Our aim was to find a candidate among 12 crystals of three elements with a formation energy within 0.100 eV/atom of -2.223 eV/atom. The calculations were done one crystal at a time in VASP with r2SCAN.

Earlier calculations give us the mean nearest-neighbour distance of each candidate, listed in the following table.

| candidate | mean nearest-neighbour distance (Å) |
|---|---|
| SnSiO4 (Cc) | 1.67 |
| MgZn4O5 (R-3m) | 2.12 |
| HfTi7S8 (P-6m2) | 2.48 |
| ZrSiO4 (R-3m) | 1.94 |
| NbInC2 (P6_3mc) | 2.06 |
| BaRh2B2 (I4/mmm) | 2.37 |
| HfGe2N4 (spinel) | 2.03 |
| SiGe3O8 (C2) | 1.69 |
| Zr3HfGa2 (Fmm2) | 2.81 |
| Hf3SnO8 (Amm2) | 2.03 |
| GeSnPb2 (P-4m2) | 2.81 |
| Ni2Pt2W (C2/m) | 2.59 |

To pick candidates, we used a trend from earlier results for crystals of three elements. There, a larger mean nearest-neighbour distance mostly comes with a higher formation energy.

We started with NbInC2, which gives 0.334 eV/atom. The result is too high. SnSiO4, with a mean nearest-neighbour distance of 1.67 Å, is a candidate with a smaller mean nearest-neighbour distance, and it gives -2.228 eV/atom. So this is the crystal we were looking for.